To find the strain along [0001] under uniaxial stress that brings the minimum direct gap of Ge3N4 (P6_3/m) to 1.77 eV (within 0.01 eV), a series of PBE calculations was run in VASP. Runs are available only at 0, +0.8, +1.6 and +2.4 %.

A first calculation at 0 % returns 1.86 eV. Too high at the extreme setting means every candidate left lies on one side of it. The next run uses +1.6 % and returns 1.81 eV. From the last two points, a linear estimate places the target at about +2.88 %. The run at +2.4 %, the closest setting, returns 1.77 eV. This lies within tolerance of the target of 1.77 eV, and the search ends after three runs.